The target is a Fermi velocity of 3.383 ×10⁵ m/s, with a tolerance of 0.100 ×10⁵ m/s. We compute candidates from 9 crystals of space group P3m1 one after the other, using PBE in VASP 6.6.1. We take the volume per atom of each candidate from earlier calculations and collect it in the table below.

```
candidate  volume per atom (Å³)
CuAgIrMo                   15.2
CoCuAgIr                   14.0
TiTaCN                     10.9
NiHgAsBr                   24.0
TaWC2                      13.5
CoNiRu                     12.1
PdPtAsI                    21.6
TaWGe                      17.6
InNiPdSn                   20.8
```

Earlier results indicate that, among crystals of space group P3m1, the Fermi velocity is mostly higher when the volume per atom is larger. We let this guide the search.

The first candidate is CoNiRu, and its Fermi velocity comes out as 2.863 ×10⁵ m/s. Too low. Next comes CoCuAgIr, with a larger volume per atom of 14.0 Å³. We obtain 3.376 ×10⁵ m/s. The value meets the target of 3.383 ×10⁵ m/s within the tolerance, so this crystal is the one we want.